Among 12 crystals of space group P-31m, one with a minimum direct gap of 2.54 eV within 0.20 eV is searched for. Each candidate is calculated in turn with PBE using Quantum ESPRESSO. The volume per atom of each candidate is known from earlier calculations and is listed below.

| candidate | volume per atom (Å³) |
|---|---|
| BaSb2O6 | 16.5 |
| ScInCu2O4 | 13.6 |
| SrSb2O6 | 15.1 |
| SrBi2O6 | 16.6 |
| PbSb2O6 | 15.3 |
| CaSb2O6 | 14.0 |
| Li2ZrF6 | 11.6 |
| Li2SnF6 | 11.3 |
| PbAs2O6 | 13.4 |
| Li2HfF6 | 11.5 |
| CaAs2O6 | 12.1 |
| Al2GaIn3Cu6O12 | 12.4 |

Among crystals of space group P-31m, a larger volume per atom has mostly been found together with a smaller minimum direct gap in earlier calculations, and the search is guided accordingly.

The first candidate is CaSb2O6, with a minimum direct gap of 2.95 eV. This is too high, so a crystal with a larger volume per atom is taken next: SrSb2O6, with 15.1 Å³. It gives 3.06 eV. Contrary to the rule of thumb, SrSb2O6 lies further from the target, which shows that the volume per atom alone does not decide. The search goes on. Since the value is too high, PbSb2O6 is calculated next for its larger volume per atom of 15.3 Å³. The result is 2.34 eV. With three runs made in total, this crystal is identified as the one sought.